**Setting the density of Y3ScCu4 (Im-3m) by variation of biaxial strain in the (111) plane**

This entry records a search for the biaxial strain in the (111) plane at which Y3ScCu4 (Im-3m) has a density of 5.79 g/cm³, to within 0.01 g/cm³. All runs use PBE in the unnamed code. No settings other than -1, -0.5, 0, +0.5 and +1 % could be computed in this series.

The series began at 0 %, with a result of 5.82 g/cm³.

Given that stretching a crystal usually lowers its density, a value that is too high indicates on which side the next setting should lie. Accordingly, +1 % was chosen and gave 5.75 g/cm³.

The last two results, joined by a straight line, indicate roughly +0.43 %. At +0.5 %, the closest setting, the result was 5.79 g/cm³.

The target is thus met within the tolerance, and the search concludes.

A complete record of the runs, arranged in the order in which they were performed, is given below.

```
strain (%)	density (g/cm³)
0	5.82
1	5.75
0.5	5.79
```